At what pressure does the minimum direct gap of Sr2MgWO6 (I4/m) reach 3.06 eV, to within 0.01 eV? We answer this with calculations using PBE in VASP. Calculations are possible at 0, 5, 10 and 20 GPa, but not at any setting in between.

A first run at 0 GPa yields 3.00 eV. At the extreme setting the value is too low. With no setting further out to try, the search has to continue on the opposite side, and 10 GPa is the next candidate. Its result is 3.11 eV. A straight line through the last two runs reaches the target at about 5.5 GPa. The nearest available setting is 5 GPa, which gives 3.06 eV. The target of 3.06 eV is met within the tolerance, and the search ends here.

All of the runs mentioned in this section are set out in the table below, in order of when they were carried out.

| pressure (GPa) | minimum direct gap (eV) |
|---|---|
| 0 | 3.00 |
| 10 | 3.11 |
| 5 | 3.06 |